The question here is which of 11 crystals that contain lanthanum has a maximum zone-centre phonon frequency without LO shift of 818 cm⁻¹ to within 20 cm⁻¹. We calculate the maximum zone-centre phonon frequency without LO shift candidate by candidate with MACE-MPA-0, using MACE 0.3.16. The mean atomic mass of each candidate is already available, as the following table shows.

```
candidate   structure  mean atomic mass (u)
La2AlBiO6       Fm-3m                 60.98
LaMgAlO4         I4mm                 36.31
LaScInBiO6         Pm                 60.37
La2ScNiO6      P4/mmm                 47.75
La2ZrS2N2       P-6m2                 65.88
LaRu2SbO6          R3                 55.88
La2VCrO6          R-3                 47.68
LaYIn2O6       P4/mmm                 55.35
Ba2La2CuO6     I4/mmm                 64.73
La8Se3S3N4         Pm                 83.36
La2MnGa6        Fm-3m                 83.46
```

Earlier work on crystals that contain lanthanum shows that their mean atomic mass and maximum zone-centre phonon frequency without LO shift mostly move in opposite directions: a higher mean atomic mass tends to mean a lower maximum zone-centre phonon frequency without LO shift. This informs our choice. The search starts with LaYIn2O6, which gives 736 cm⁻¹. The value lies below the target, so we move to La2ScNiO6, whose lower mean atomic mass of 47.75 u should help. It gives 694 cm⁻¹. La2ScNiO6 does not follow the rule of thumb: its result lies further from the target, so the mean atomic mass is not the whole story. The search continues. Since the value is too low, the next candidate should have a lower mean atomic mass. We chose LaMgAlO4, with 36.31 u, and found 809 cm⁻¹. This is within the tolerance of the target value, so this crystal is the one we were looking for, found after three runs.